Searching crystals that contain molybdenum for a target density

Which of 13 crystals that contain molybdenum has a density of 4.199 g/cm³, within 0.300 g/cm³? The density is calculated with PBE in Quantum ESPRESSO 7.5 for one candidate at a time. Already known for each candidate is the mean atomic mass, given in the following table.

```
candidate    structure  mean atomic mass (u)
ZnMo3N           Pm-3m                 73.45
In2MoO6       P4_2/mnm                 46.84
MoSi2           P6_222                 50.71
TiMoC2            P3m1                 41.96
W3Mo              P2/m                161.87
HfW3Mo2N6         C2/m                 83.83
TaMoN2           P-6m2                 76.23
MoH           P4_2/mmc                 48.48
NbPtIrMo5         Pmm2                119.99
Ta3MoSi4Ge4       I4mm                 86.80
WMoO6            Fm-3m                 46.97
NbMoN2        P6_3/mmc                 54.22
MoSi3C4           P3m1                 28.53
```

Since earlier results for crystals that contain molybdenum show a higher mean atomic mass mostly going with a higher density, the candidates are chosen accordingly.

Calculated first, W3Mo gives 16.766 g/cm³.

Too high a result calls for a lower mean atomic mass, and MoSi3C4, with 28.53 u, gives 4.271 g/cm³.

Since this is within the tolerance of the target value, this crystal is the one that was looked for, found after two runs.